Finding the biaxial strain in the (0001) plane that gives SiO2 (P6_222) a chosen mean nearest-neighbour distance

We want the biaxial strain in the (0001) plane at which SiO2 (P6_222) has a mean nearest-neighbour distance of 1.5940 Å, within 0.0007 Å. To find it, runs are made with BKS in LAMMPS. The choice of settings is limited to -3, -1.5, 0, +1.5 and +3 %, and no further values can be calculated.

A first calculation at 0 % yields 1.5999 Å.
So far the result is too high. Given that stretching a crystal usually moves its atoms apart, the setting on the side indicated is -1.5 %, and it yields 1.5961 Å.
A straight line through the last two runs reaches the target at about -2.3 %. The nearest available setting is -3 %, which gives 1.5926 Å.
The target of 1.5940 Å lies between the results for -3 % and -1.5 %, which are neighbouring settings, yet neither result falls within the tolerance. The closer of the two is -3 %, with 1.5926 Å. A straight line between the two results reaches the target at about -2.4 %.